Task: find which of 9 crystals that contain zinc has a Young's modulus of 65.7 GPa within 4.0 GPa, calculating the Young's modulus with PBEsol in the unnamed plane-wave code for one candidate at a time.

Known volumes per atom of the candidates, from earlier calculations:

```
candidate    structure  volume per atom (Å³)
NaZnP           P6_3mc                  22.0
Zn2AlCuTe4       I-42m                  27.4
ZnHgSe2         Pna2_1                  25.3
Zn2GaNO2        Cmc2_1                  11.7
Mg2ZnCdO4         P3m1                  12.9
Mg2Zn2TeS3        P3m1                  23.0
Mg2Zn2CdTe5       Imm2                  31.3
Zn3CdSO3            Pm                  14.7
ZnGeO3             R-3                   9.9
```

Among crystals that contain zinc, a larger volume per atom has mostly gone with a lower Young's modulus in earlier results, and the choice follows this.

1. First: Mg2Zn2CdTe5, giving 42.0 GPa.
2. The result is too low. Zn2AlCuTe4, with the smaller volume per atom of 27.4 Å³, follows and gives 64.8 GPa.

This is the crystal sought. The search took two runs.